Which strain along [0001] under uniaxial stress brings the mean nearest-neighbour distance of SiGe5Sn2 (P3m1) to 2.4721 Å within 0.0009 Å? LDA runs in CP2K decide it. Choice of setting is restricted to 0, +0.75, +1.5 and +2.25 %.

At +0.75 % the result is 2.4603 Å. The result so far is too low, and stretching a crystal usually moves its atoms apart. +2.25 % is therefore next and gives 2.4727 Å. This is within tolerance, and the search ends after two runs. An interpolation between runs puts exactly 2.4721 Å at about +2.177 %.